**Screening crystals of space group Cmcm that contain oxygen for a target effective hole mass**

Using VASP with PBE, we screen 13 crystals of space group Cmcm that contain oxygen one by one for an effective hole mass of 0.999 mₑ within 0.080 mₑ.

Each candidate's minimum direct gap, taken from earlier calculations, is listed in the table.

| candidate | minimum direct gap (eV) |
|---|---|
| SrZnTeO | 1.353 |
| Y3TaO7 | 3.594 |
| Hf3N2O3 | 3.434 |
| SrCdTeO | 0.295 |
| CaTi2PbO6 | 1.282 |
| NbAsO4 | 1.421 |
| BaZr2SnO6 | 2.655 |
| Lu3NbO7 | 2.940 |
| Ag2SiO3 | 1.024 |
| La3NbO7 | 3.079 |
| LaPO4 | 3.917 |
| SrCuBiO3 | 1.417 |
| SrPbO3 | 0.776 |

Among crystals of space group Cmcm that contain oxygen, a larger minimum direct gap has mostly gone with a larger effective hole mass in earlier results, and this guides the search. The first candidate, SrCdTeO, gives 0.164 mₑ. Too low. A larger minimum direct gap is needed, so NbAsO4 (minimum direct gap 1.421 eV) is calculated, giving 0.465 mₑ. From a straight line through the last two points, the target lies at a minimum direct gap near 3.419 eV. We calculate Hf3N2O3 (3.434 eV) and obtain 0.951 mₑ. With this result, the crystal matching 0.999 mₑ is found.